I looked for a density of states near the Fermi level of 1.18 states/eV per atom, within 0.02 states/eV per atom, among 8 films with (11-20) faces that contain molybdenum. Each candidate was calculated in turn, using PBEsol in the unnamed code. The table lists the mean nearest-neighbour distance of every candidate. These values come from earlier calculations.

| candidate | crystal structure | film | mean nearest-neighbour distance (Å) |
|---|---|---|---|
| WMoSi2C4(11-20) | P3m1 | 6.2 Å | 1.87 |
| CoRu3Mo3(11-20) | R3m | 6.7 Å | 2.51 |
| MoGeC2(11-20) | P3m1 | 6.4 Å | 1.93 |
| TiMoC2(11-20) | P-6m2 | 7.1 Å | 2.01 |
| VMoN2(11-20) | P-6m2 | 6.9 Å | 2.01 |
| Nb2Mo5B14(11-20) | – | 11 Å, Nb at the surface | 1.94 |
| Mo2O3(11-20) | R-3c | 9.3 Å | 2.01 |
| MoN(11-20) | WC type | 4.3 Å | 2.07 |

Among films with (11-20) faces that contain molybdenum, a larger mean nearest-neighbour distance mostly goes with a higher density of states near the Fermi level. That guides the choice here.

The first run was for Mo2O3(11-20). It gave a density of states near the Fermi level of 0.27 states/eV per atom. Too low. Next was CoRu3Mo3(11-20), with a larger mean nearest-neighbour distance of 2.51 Å. The result was 1.17 states/eV per atom. This one fits, so I stopped here.